Which biaxial strain in its plane gives Sc2TeSe2 (single layer) the wanted effective electron mass

The task was to set the biaxial strain in its plane so that Sc2TeSe2 (single layer) had an effective electron mass of 0.49 mₑ, within 0.01 mₑ. Calculations with PBE in VASP answered it. Runs were possible only at -1.5, -0.75, 0, +0.75 and +1.5 %.

We started at 0 %. The result was 0.55 mₑ. That was too high. One run did not show which way to go, so we tried +0.75 %. It gave 0.58 mₑ. We drew a straight line through the last two results. It hit the target near -1.50 %. We ran the closest setting, -1.5 %, and got 0.49 mₑ. That met the tolerance. The search was over after three runs.